Using UPET 0.3.1 with PET-OMat-S, I searched for the pressure at which the mean nearest-neighbour distance of EuTiO3 (cubic perovskite) comes to 2.096 Å, within 0.002 Å. The settings we could run are 0, 3, 6, 9 and 12 GPa. Nothing in between was computed.

Starting at 0 GPa gives 2.129 Å. Pressure usually brings the atoms closer together. Given that the value is too high, 6 GPa is the sensible next setting, and it gives 2.107 Å. A straight line through the last two runs reaches the target at about 9.0 GPa. The nearest available setting is 9 GPa, which gives 2.096 Å. That meets the target of 2.096 Å within the tolerance. The search is finished.